Which of 9 crystals of space group P3m1 has an elastic constant C13 of 135.49 GPa, within 4.00 GPa? The elastic constant C13 is calculated with MACE-MPA-0 in MACE, one candidate at a time. Earlier calculations provide the volume per atom listed below for each candidate.

| candidate | volume per atom (Å³) |
|---|---|
| Ge5Sn7 | 30.17 |
| MgCdHg8Se10 | 30.59 |
| Al2Ga4As5P | 23.16 |
| Ge7C | 20.67 |
| AlIn3P3N | 22.03 |
| Al3InAs2N2 | 17.58 |
| Si2Ge2SnC | 19.94 |
| ZrHfTiN3 | 11.21 |
| HfMoC | 13.67 |

Among crystals of space group P3m1, those with a larger volume per atom have mostly had a lower elastic constant C13 in earlier results, and the search uses this.

The search starts with ZrHfTiN3, which gives 180.51 GPa.

This is too high, so the next candidate has a larger volume per atom: Al3InAs2N2, with 17.58 Å³. It gives 65.66 GPa.

Drawing a straight line through the two most recent results points to a volume per atom of roughly 13.71 Å³. Among the candidates left, HfMoC lies closest, at 13.67 Å³, and its calculation returned 136.72 GPa.

This is within the tolerance, and the search stops at this crystal after three runs.